To find the strain along [100] under uniaxial stress that brings the band gap of YScIn2N4 (Pmm2) to 1.238 eV, within a tolerance of 0.006 eV, a sequence of PBE calculations was run with VASP 6.6.1. Calculations are available only at -0.8, 0, +0.8 and +1.6 %, so the answer has to be drawn from these settings.

Starting at 0 %, one obtains 1.280 eV. Being too high, the value calls for a second run to find the direction, and at +0.8 % this yields 1.241 eV. This value is within the tolerance of the target, so no further runs were needed, and the search was complete after two runs.